For AgBr (rock salt), the pressure required for a minimum direct gap of 3.14 eV within 0.02 eV is located by successive PBE runs in FLEUR. All structures had been relaxed with PBEsol prior to these calculations. Calculations are available only at the following settings: 0, 2, 4, 6 and 8 GPa.

Starting at 6 GPa, the calculation returns 3.10 eV. The result is below the target. A single run does not indicate the direction, so 8 GPa is tested next, giving 3.21 eV. The search ends without a match. Adjacent settings 6 GPa and 8 GPa bracket the target of 3.14 eV, yet both results fall outside the tolerance. The nearest result is 3.10 eV, from 6 GPa, and a straight line between the two reaches the target near 6.7 GPa.